The aim is to find a crystal among 11 crystals with the half-Heusler structure whose maximum zone-centre phonon frequency without LO shift is 291.4 cm⁻¹, accurate to 5.0 cm⁻¹. Candidates are run one at a time with SevenNet-l3i5 in SevenNet. The bulk modulus of each candidate is already known from earlier calculations and is listed below.

| candidate | bulk modulus (GPa) |
|---|---|
| AlGaCu | 89.76 |
| TiNiGe | 170.50 |
| NaLiS | 32.18 |
| ZrPtGe | 146.85 |
| VRuSi | 206.15 |
| NbCoSi | 180.67 |
| HfNiGe | 135.57 |
| NaLiSe | 26.50 |
| ZnAlAu | 85.30 |
| CuPtSb | 126.40 |
| TiNiSi | 188.62 |

For crystals with the half-Heusler structure, previous results suggest that the maximum zone-centre phonon frequency without LO shift is usually higher when the bulk modulus is higher. This steers the search.

The search begins with TiNiGe, giving 284.7 cm⁻¹. The value falls short of the target, which points to a higher bulk modulus. The next candidate is NbCoSi, with 180.67 GPa, giving 289.9 cm⁻¹. The result meets the target of 291.4 cm⁻¹, so this is the crystal we wanted.